We have 12 crystals that contain lanthanum, and we want the one whose formation energy comes to -0.863 eV/atom, give or take 0.100 eV/atom. Each candidate gets its own PBE calculation in CP2K.

From earlier calculations, we already know the mean nearest-neighbour distance of each candidate:

| candidate | mean nearest-neighbour distance (Å) |
|---|---|
| KLaTeS (R3m) | 3.13 |
| La2AlAs3 (P-6m2) | 2.95 |
| LaSb (rock salt) | 3.28 |
| La4B2N5 (C2/m) | 1.96 |
| La2PdO4 (Cmce) | 2.25 |
| La2LuAlO6 (R3) | 2.09 |
| LaGa2 (P6/mmm) | 2.79 |
| LaTiSO2 (P4/mmm) | 2.25 |
| LaScO3 (P2/m) | 2.20 |
| CaLa2ZrO6 (P2_1/c) | 2.19 |
| LaPd2Ge2 (I4/mmm) | 2.72 |
| LaYBr3Cl3 (P-6) | 2.95 |

Earlier results give a useful rule for crystals that contain lanthanum: where the mean nearest-neighbour distance is larger, the formation energy is mostly higher as well. We let this guide the choice.

1. We begin with LaGa2. The calculation gives -0.714 eV/atom.
2. The result exceeds the target. The next choice, LaPd2Ge2, has a smaller mean nearest-neighbour distance of 2.72 Å and gives -0.831 eV/atom.

That settles it: this is the crystal we were looking for, found after two runs.